**Pressure needed for a given mean nearest-neighbour distance in BaTe (rock salt)**

Which pressure gives BaTe (rock salt) a mean nearest-neighbour distance of 3.4187 Å, to within 0.0050 Å? PBE+D3(BJ) runs in ABINIT settle this. Only the settings 0, 1, 2 and 3 GPa are available for runs.

First run: 0 GPa, giving 3.4825 Å. The result so far is too high. As pressure usually brings the atoms closer together, the search moves to 2 GPa, which yields 3.4178 Å. That is within the tolerance. The search stops here, after two runs. Interpolation between the runs puts exactly 3.4187 Å at about 1.97 GPa.